The goal is a mean nearest-neighbour distance of 2.162 Å for ZrNb4VN6 (P3m1), with a tolerance of 0.001 Å, and the setting we vary is the pressure. Each run is a PET-OMat-S calculation in UPET. The set of possible runs is limited to 0, 4, 8 and 12 GPa.

Starting at 0 GPa, the result is 2.187 Å. The value so far is too high. We know that pressure usually brings the atoms closer together, so the next setting should lie on the side that corrects this. That points to 8 GPa, which gives 2.169 Å. If we draw a straight line through the last two runs, it reaches the target at about 11.1 GPa. The nearest setting we can use is 12 GPa, and that gives 2.162 Å. This result is within the tolerance, which ends the search.